For Li3Ag3Sn2 (R3m), we look for the strain along [1-100] under uniaxial stress at which the transverse strain equals 0.248 % within a tolerance of 0.050 %. The answer is found by running PBE calculations in VASP 6.6.1 at several settings. Calculations in this data set can be run only at -1, -0.5, +0.5 and +1 %, and no intermediate settings are available.

The first run, at -1 %, gives 0.491 %. The value so far was too high, and since a crystal that is stretched in one direction usually shrinks across it, the search moved to -0.5 %, which gave 0.280 %. The result falls within the tolerance around the target 0.248 %, which ended the search after two runs.